A crystal with the wanted Fermi velocity among crystals of space group Pmm2 that contain copper

Using PBEsol in FLEUR MaX-R8.1, we calculate the Fermi velocity of 10 crystals of space group Pmm2 that contain copper one by one until one reaches 1.992 ×10⁵ m/s within 0.200 ×10⁵ m/s. The mean atomic mass of each candidate is already known:

```
candidate  mean atomic mass (u)
CoCu2Ag                    73.5
Cu2AgRh                    84.5
Cu2AgPt                   107.5
ScTiCu2                    55.0
NiCu2Ag                    73.4
Cu3Au                      96.9
Cu2AgAu                   108.0
Cu2AgIr                   106.8
CdCuSeS                    71.7
AlNiCuRh                   63.0
```

Among crystals of space group Pmm2 that contain copper, a higher mean atomic mass has mostly gone with a higher Fermi velocity in earlier results, and the choice follows this. Run 1, NiCu2Ag: 4.713 ×10⁵ m/s. Above target. The next candidate, ScTiCu2, has a lower mean atomic mass of 55.0 u and gives 2.032 ×10⁵ m/s. This crystal is therefore the one looked for. Search complete after two runs.